Target: a magnetocrystalline anisotropy per volume of 0.06 MJ/m³, within 0.01 MJ/m³, for MnCoRhGe (F-43m). Setting varied: strain along [111] under uniaxial stress. Method: r2SCAN in the unnamed plane-wave code. Only the settings -2, -1, 0, +1 and +2 % can be computed.

A first calculation at −1 % returns -0.07 MJ/m³. One run cannot show the direction for a value below the target. A run at −2 % is added and gives -0.14 MJ/m³. A straight line through the two latest results meets the target near +0.9 %, so the next run uses +1 % and gives 0.06 MJ/m³. The target is reached at +1 % with 0.06 MJ/m³, after three runs in total.

For reference, the full set of runs follows in chronological order.

```
strain (%)  magnetic anisotropy per volume, positive for an easy axis (MJ/m³)
−1                                                                      −0.07
−2                                                                      −0.14
1                                                                        0.06
```